Which of the crystals of two elements has the wanted volume per atom

Among 14 crystals of two elements, we looked for one with a volume per atom of 6.9 Å³, within 1.0 Å³. The volume per atom was calculated with LDA in VASP, candidate by candidate. The table below lists the known mean atomic mass of each candidate.

```
candidate     structure  mean atomic mass (u)
Ca3Mg             P-6m2                    36
ZnPt3        Cu3Au type                   163
SrO           CsCl type                    52
Bi4Se3             R-3m                   153
SiO2               Pbcn                    20
MgH2             rutile                     9
Tl2Te      antifluorite                   179
RuMo            WC type                    99
SnS           CsCl type                    75
SrCa               R-3m                    64
CdO            wurtzite                    64
LuY              P4/mmm                   132
TiO2             P6/mmm                    27
HfH2             I4/mmm                    60
```

Earlier results for crystals of two elements showed a pattern. Those with a higher mean atomic mass mostly had a larger volume per atom. This guided the choice.

The first candidate was Bi4Se3. Its volume per atom came out as 28.8 Å³. The result was above the target. We chose SrO, whose mean atomic mass was lower at 52 u. It gave 14.2 Å³. This was too high. We picked SiO2, with a lower mean atomic mass of 20 u. The result was 7.5 Å³. This crystal met the target of 6.9 Å³. The search ended.